Among 10 crystals of 5 elements, we look for one with an effective electron mass of 3.6 mₑ, to within 0.1 mₑ. Each candidate is calculated in turn with PBE, using SIESTA. The structures used here were not relaxed with the same method. They had been relaxed earlier with PBEsol.

From earlier calculations we already know the band gap of every candidate. They are collected here.

| candidate | band gap (eV) |
|---|---|
| Y2Sc6AlGaN10 (P1) | 0.3 |
| Mg4Si2GeSnN8 (P1) | 2.8 |
| ScAlGa4In2O12 (P1) | 2.2 |
| Ba2Sr2ZrHf3O12 (P4mm) | 3.5 |
| HfSiGeSnO8 (Imm2) | 1.8 |
| LiMg2Ag3C4O12 (P1) | 1.9 |
| Al2GaInSbAs3 (P1) | 0.8 |
| KNaTaNbO6 (R3) | 4.1 |
| Sc2TaNbGe4O16 (C2) | 2.9 |
| NaTaNbAgO6 (R3) | 2.7 |

Among crystals of 5 elements, a larger band gap has mostly gone with a larger effective electron mass in earlier results. We use this to decide which candidate to try. First we calculate ScAlGa4In2O12 and obtain 0.3 mₑ. Too low. The next candidate, KNaTaNbO6, has a larger band gap of 4.1 eV and gives 3.6 mₑ. With this crystal the target of 3.6 mₑ is met, and the search ends after two runs.